### Finding a crystal of chosen mean nearest-neighbour distance among crystals that contain niobium

One candidate at a time, the mean nearest-neighbour distance of 13 crystals that contain niobium is calculated with PBEsol in VASP 6.6.1 until one comes to 1.936 Å within 0.020 Å. The mean atomic mass of each candidate is already known and is listed below.

| candidate | structure | mean atomic mass (u) |
|---|---|---|
| TaNb3WC5 | R3m | 70.4 |
| ZrTi2NbO8 | C2/m | 34.0 |
| LaNbO4 | I4_1/a | 49.3 |
| NbTeS | F-43m | 84.2 |
| Hf2TaNb2C5 | C2/m | 78.4 |
| Ta2Nb3 | R-3m | 128.1 |
| NbO2 | Imma | 41.6 |
| NbCrSi | P3m1 | 57.7 |
| Zr2NbSnO8 | Amm2 | 43.5 |
| NbAl2Ni9 | P4/mmm | 56.3 |
| NbV3Fe4Sb4 | P-43m | 79.7 |
| Sr2ZrNbO6 | P4/mmm | 45.5 |
| Zr3NbC4 | R-3m | 51.8 |

Earlier results for crystals that contain niobium show that those with a higher mean atomic mass mostly have a larger mean nearest-neighbour distance, which guides the choice.

First comes NbV3Fe4Sb4. Its mean nearest-neighbour distance is 2.490 Å. Too high, so the search moves to a lower mean atomic mass and takes NbO2, with 41.6 u. The result is 1.931 Å. The search ends with this crystal, which meets the target after two runs.